For AlInAsP (Pmm2), we search for the pressure that gives a lattice parameter c of 5.8475 Å within 0.0020 Å, using PBE in Quantum ESPRESSO. For this question, the data set offers runs at 0, 0.5, 1 and 1.5 GPa and nowhere else.

The search begins at 1 GPa, which gives 5.8155 Å. The value so far is too low. Since pressure usually shortens the lattice parameters, the search moves to 0.5 GPa, which gives 5.8306 Å. Drawing a straight line through the last two results, we expect the target at about −0.06 GPa. The run at 0 GPa, the nearest option, yields 5.8463 Å. With this result inside the tolerance, the search is complete.